The goal here is to find the share of W replaced by Mo at which TaW3Se8 (Pmm2) has a lattice parameter b of 12.9207 Å, within 0.0060 Å. We answer this with rev-vdW-DF2, using VASP 6.6.1. Keep in mind that the settings are fixed in advance. Only 0, 33.3, 66.7 and 100 % can be used.

The first run, at 33.3 %, gives 12.9406 Å.

The result lies too high. One point alone does not show the trend, so we add a run at 66.7 %, which yields 12.9085 Å.

Neither 33.3 % nor 66.7 % gives a result within the tolerance, although 12.9207 Å lies between their results and no setting exists between them. Of the two, 66.7 % is closer, with 12.9085 Å. If we draw a straight line between the two results, it meets the target at about 54 %.